Finding the biaxial strain in the (001) plane that gives Fe3NiB2 (Cmcm) the wanted volume per atom

We're searching for the biaxial strain in the (001) plane that gives Fe3NiB2 (Cmcm) a volume per atom of 8.948 Å³, plus or minus 0.020 Å³, by running r2SCAN in VASP 6.6.1 at several settings. We can only run the calculation at a fixed set of settings, namely -2, -1, 0, +1 and +2 %.

So first we try 0 %. That gives 9.008 Å³.

The value so far is too high. We know that stretching a crystal usually gives it more volume, so the next setting should lie on the side that corrects this. That points to -2 %, which gives 8.805 Å³.

A linear estimate from the last two points puts the target near -0.6 %. So we go to -1 %, the closest available setting, and get 8.905 Å³.

Neither -1 % nor 0 % gives a result within the tolerance of the goal, even though 8.948 Å³ lies between them and they are neighbours. The closer one is -1 %, which gives 8.905 Å³. Interpolating linearly between the two results, we would expect to reach the target at about -0.6 %.